# Transverse strain of GaAs (zinc blende) as a function of strain along [110] under uniaxial stress

We want the strain along [110] under uniaxial stress at which GaAs (zinc blende) has a transverse strain of -0.25 %, to within 0.06 %. The runs below use PBEsol in VASP 6.6.1. Only the settings -2.4, -1.2, +1.2 and +2.4 % can be used here, so any value in between has to be judged from these runs.

Starting at +2.4 %, we obtain -0.55 %. The current value is too low, and a crystal that is stretched in one direction usually shrinks across it. This points to -1.2 % as the next setting. The run gives 0.28 %. From a linear estimate through the last two points, the target should be reached at roughly +1.1 %. Running at the nearest setting, +1.2 %, gives -0.28 %. That result is close enough to the target, and the search ends.